## Search among crystals of space group P-4m2 for a given band gap

Target for this search: a band gap of 2.540 eV, within 0.100 eV, among 15 crystals of space group P-4m2. The candidates are calculated one by one with PBE0@PBE in GPAW. All calculations start from geometries relaxed with PBEsol. For all candidates, the mean atomic mass is available in advance. The values are as follows.

\begin{tabular}{lr}
\hline
candidate & mean atomic mass (u) \\
\hline
KLiH2S2 & 18.70 \\
Na2MgZnAs2 & 47.58 \\
CsYCdN2 & 72.45 \\
Be2TeS & 44.42 \\
KLiH2Se2 & 34.33 \\
YInN2 & 57.94 \\
KLiH2O2 & 13.34 \\
ZnHgS2 & 82.52 \\
ZrHfS4 & 66.33 \\
Ga2SbP & 73.05 \\
Ga3InTl2P6 & 76.55 \\
In2AsP & 83.88 \\
YGaN2 & 46.66 \\
Bi2SeCl2O & 97.31 \\
YNbO4 & 40.97 \\
\hline
\end{tabular}

Earlier results for crystals of space group P-4m2 show that those with a higher mean atomic mass mostly have a smaller band gap. This trend guides the choice of candidates here. First, YNbO4 was calculated, giving 4.472 eV. Too high. Following the rule of thumb, Ga3InTl2P6 was chosen next for its higher mean atomic mass of 76.55 u, and it gave 1.763 eV. Drawing a straight line through the previous two results pointed to a mean atomic mass of about 66.34 u. Among those left, ZrHfS4 (66.33 u) was closest. Its result was 2.475 eV. This identifies the crystal in question, and no further candidates were examined.